Which of 12 crystals that contain indium has a Young's modulus of 221.9 GPa, within 9.0 GPa? We calculate the Young's modulus for one candidate at a time, with PET-OMAD-S in UPET 0.3.1.

We start from the mean nearest-neighbour distance values of the candidates, which come from earlier calculations:

| candidate | mean nearest-neighbour distance (Å) |
|---|---|
| Ga2InBiAs2 (P3m1) | 2.5186 |
| In4As2PN (Pm) | 2.3833 |
| ScIn5N6 (Cm) | 2.1352 |
| AlGaIn3Sb5 (Pm) | 2.7151 |
| In3SbAs2 (P3m1) | 2.6662 |
| Zr3InN4 (Pm-3m) | 2.2945 |
| Al2Ga3InN6 (P-4m2) | 1.9427 |
| Y2Ga3InN6 (P31m) | 2.0106 |
| YSc2InN4 (Cm) | 2.2703 |
| Sc3InC (Pm-3m) | 2.4376 |
| Sc2InN3 (P-3m1) | 2.2473 |
| InAgI2 (I4/mcm) | 3.0032 |

Earlier results for crystals that contain indium show that those with a larger mean nearest-neighbour distance mostly have a lower Young's modulus. We use this to guide the choice. We start with Y2Ga3InN6. Its Young's modulus comes out as 115.4 GPa. Too low. We pick a crystal with a smaller mean nearest-neighbour distance, Al2Ga3InN6 (1.9427 Å), and get 227.1 GPa. That matches 221.9 GPa closely enough, and we have found our crystal.